We search 10 crystals of space group R3m for a volume per atom of 30.25 Å³, allowing 0.60 Å³. The candidates are calculated one after another with rVV10, using VASP 6.6.1.

Each candidate's mean atomic mass is already available, as the table shows.

```
candidate    mean atomic mass (u)
Ge4Se3S                      69.9
TiGeSnC                      62.8
GeSb2Te2S2                   90.8
Sc2GeTe4                     96.1
SiPbBi2                     163.3
SiPbSb2                     119.7
ZnS                          48.7
Sc2GeTe2Se2                  82.2
SiPbP2                       74.3
SiPbAs2                      96.3
```

The choice is guided by earlier results for crystals of space group R3m, in which a higher mean atomic mass mostly comes with a larger volume per atom. For the first candidate, SiPbBi2, the calculation gives 35.08 Å³. Since the value is too high, we choose SiPbSb2, whose mean atomic mass is lower, at 119.7 u. Its result is 36.32 Å³. The result for SiPbSb2 moved away from the target, against the rule of thumb, so the mean atomic mass is not all that counts. The search continues. Since the value is too high, we choose Sc2GeTe2Se2, whose mean atomic mass is lower, at 82.2 u. Its result is 27.33 Å³. The linear estimate from the last two results is a mean atomic mass of about 94.4 u. Of the crystals left, Sc2GeTe4, at 96.1 u, is nearest, and it gives 30.70 Å³. No further crystals need to be checked, since this one is within the tolerance of the target.